Using PW91 in SIESTA, we calculate the maximum zone-centre phonon frequency without LO shift of 15 crystals that contain indium one at a time until one lies within 20.0 cm⁻¹ of 313.0 cm⁻¹.

The table below lists the bulk modulus of each candidate from earlier calculations.

```
candidate           bulk modulus (GPa)
AlIn3BiAs3 (Amm2)                   46
InBSbAs (P3m1)                      61
Li2InNi (F-43m)                     62
InN (wurtzite)                     115
ScInN2 (P4/mmm)                    174
ScInO3 (R3c)                       160
AlInO3 (R-3c)                      182
GaIn2Sb3 (Imm2)                     40
InH2F (P4/mmm)                      54
AlInBi2 (Amm2)                      43
InN (zinc blende)                  112
TaInO2 (P-6m2)                     104
AlIn2SbAs2 (I-4m2)                  49
AlInO3 (R3m)                       177
Y2InN3 (P-3m1)                     154
```

Earlier results for crystals that contain indium show that those with a higher bulk modulus mostly have a higher maximum zone-centre phonon frequency without LO shift. This guides the choice of the next candidate.

For ScInN2, the first candidate, the calculation gives 498.3 cm⁻¹.

The result exceeds the target. We pick a crystal with a lower bulk modulus, Y2InN3 at 154 GPa, and obtain 546.8 cm⁻¹.

The rule of thumb fails for Y2InN3, whose result moved away from the target. Since the bulk modulus is not the only factor, we keep searching. Since the value is above the target, the next choice is InN (wurtzite), whose bulk modulus is lower at 115 GPa. The result is 528.2 cm⁻¹.

We need a lower value and therefore a lower bulk modulus. The next candidate, Li2InNi (62 GPa), yields 417.7 cm⁻¹.

This is too high, so the next candidate has a lower bulk modulus: AlIn3BiAs3, with 46 GPa. It gives 286.3 cm⁻¹.

Drawing a straight line through the last two results gives a bulk modulus of about 49 GPa for the target. Next, then, is AlIn2SbAs2 (49 GPa), with 322.2 cm⁻¹.

This crystal meets the target of 313.0 cm⁻¹, and the search stops here.